At which biaxial strain in the (010) plane does WGeO4 (Pnna) attain a band gap of 1.87 eV, within 0.01 eV? PBE calculations in CP2K 2026.2 address this. Runs are available at -1, -0.5, 0, +0.5 and +1 % and at no intermediate values.

A first calculation at 0 % returns 1.76 eV. The value falls short of the target. Since a single run gives no direction, we try +1 % next, obtaining 1.90 eV.

The results at 0 % and +1 % bracket the target. At +0.5 %, between them, the value is 1.83 eV. No setting meets the tolerance. The target of 1.87 eV lies between the results for the neighbouring settings +0.5 % and +1 %, yet neither is close enough. The closest is +1 %, with 1.90 eV. A straight line between the two results reaches the target at about +0.79 %.